## The maximum atomic spin moment of sheets that contain selenium: finding a match to a target

Among 9 sheets that contain selenium, one with a maximum atomic spin moment of 0.699 μB, within 0.100 μB, is sought. Candidates are calculated one at a time with LDA in SIESTA. Earlier calculations give the mean nearest-neighbour distance of each candidate:

| candidate | form | mean nearest-neighbour distance (Å) |
|---|---|---|
| NbCrSe4 | single layer | 2.495 |
| Cr2TeSe2 | parallel, Te over a deeper Se | 2.541 |
| HfVSe4 | single layer | 2.538 |
| IrMoSe4 | single layer | 2.526 |
| V2TeSeS2 | single layer | 2.402 |
| YMoSe3 | single layer | 2.528 |
| CrCoTeSe | single layer | 2.381 |
| NiSe | single layer | 2.346 |
| FeBi2Se4 | 2 layers | 2.747 |

The choice is guided by earlier results for sheets that contain selenium: where the mean nearest-neighbour distance is larger, the maximum atomic spin moment is mostly larger as well. Calculated first, YMoSe3 gives 0.877 μB. This is more than the target, which points toward a smaller mean nearest-neighbour distance. IrMoSe4, with 2.526 Å, gives 0.678 μB. Being close enough to 0.699 μB, this crystal ends the search.